# Finding the pressure that gives Si2Ge3Sn (P3m1) a target lattice parameter a

The task is to find the pressure that gives Si2Ge3Sn (P3m1) a lattice parameter a of 4.0394 Å, to within 0.0030 Å. The runs use PBE in GPAW 26.7.0. Calculations are available only at the following settings: 0, 1, 2 and 3 GPa.

Starting at 1 GPa, the run gives 4.0812 Å.

The value so far is too high. Since pressure usually shortens the lattice parameters, the next run moves to 3 GPa, which gives 4.0411 Å.

The search is complete, since the result now meets the target of 4.0394 Å within the tolerance. It used two runs.